# Screening of single layers by ionisation energy

Among 10 single layers, a crystal with an ionisation energy of 6.18 eV is sought, within a tolerance of 0.08 eV. Each candidate is calculated in turn, with PBE+D3(BJ) in VASP.

Earlier calculations provide the band gap for every candidate, as given in the following table.

| candidate | band gap (eV) |
|---|---|
| CaCdBr4 | 3.397 |
| SiS2 | 1.710 |
| Sb2S2IBr | 1.800 |
| BiClO | 2.792 |
| SnP2S6 | 1.362 |
| HfO2 | 4.905 |
| NbInP2Br2 | 0.422 |
| ZrSn3Se8 | 0.233 |
| Re2WMo2S10 | 0.303 |
| MgPb3I8 | 2.682 |

The choice is guided by a trend seen in earlier results for single layers: where the band gap is larger, the ionisation energy is mostly higher as well. Starting with ZrSn3Se8, the result was 5.94 eV. The result falls short of the target. The next candidate is therefore NbInP2Br2, whose band gap is larger at 0.422 eV. Its result was 5.80 eV. The result for NbInP2Br2 moved away from the target, contrary to the rule of thumb. The band gap is evidently not the sole factor. The search continues. As the value is too low, the search moved to a larger band gap, choosing SiS2 (1.710 eV). The calculation gave 5.51 eV. The rule of thumb did not hold for SiS2, whose result lies further from the target. The band gap alone is not decisive, so the search proceeds. As the value is too low, the search moved to a larger band gap, choosing MgPb3I8 (2.682 eV). The calculation gave 6.19 eV. The result matches the target of 6.18 eV, so this is the crystal that was looked for. The search took four runs.